### Solving for the pressure at which GeO2 (rutile) reaches a target Poisson's ratio

The question is at which pressure the Poisson's ratio of GeO2 (rutile) reaches 0.2704. A tolerance of 0.0020 is allowed. Calculations with PBEsol in VASP answer it. We can run the calculation at 0, 4, 8 and 12 GPa, and at no other setting.

At 0 GPa, the first run yields 0.2575. An extreme setting was tried first. The value there is too low. Only one direction is left open. Setting 8 GPa is run next. It yields 0.2824. Draw a straight line through the last two points. It meets the target near 4.1 GPa. At 4 GPa, the closest setting, we get 0.2700. The result is close enough to 0.2704. No further run is needed.

Each run described above appears once in the next table. The rows follow the order of the calculations.

```
pressure (GPa)  Poisson's ratio
0                        0.2575
8                        0.2824
4                        0.2700
```